On finding a specified density among crystals of space group P3m1

One of 14 crystals of space group P3m1 is to be identified whose density comes to 7.454 g/cm³, within 0.300 g/cm³. The candidates are calculated in turn with PBE in VASP.

The following table lists the candidates together with the mean atomic mass of each, already known.

```
candidate,mean atomic mass (u)
NaAlS2,28.52
HfMo5CN5,61.69
Ge3Sn,84.15
Ta2Cr3CN4,58.59
Hg4TeSeS2,134.13
AlBPN,20.69
CuInS2,60.62
CaZn2BiAs,90.95
NiPdRuSi6,48.30
Be2CdHgS4,57.41
K2NaNb3S9,44.56
Hf2WCN2,96.81
TiTaNb2Co8,73.84
Zn6Se5S,68.27
```

The selection relies on a trend found earlier for crystals of space group P3m1: a higher mean atomic mass mostly accompanies a higher density.

1. The first candidate is K2NaNb3S9, whose density comes out as 3.090 g/cm³.
2. Too low a result calls for a higher mean atomic mass. The candidate Ge3Sn, at 84.15 u, gives 5.192 g/cm³.
3. A straight line through the last two results places the target at a mean atomic mass of about 126.75 u. Of the remaining candidates, Hg4TeSeS2 comes nearest (134.13 u), and it gives 7.336 g/cm³.

The crystal sought has thereby been found, after three runs in total.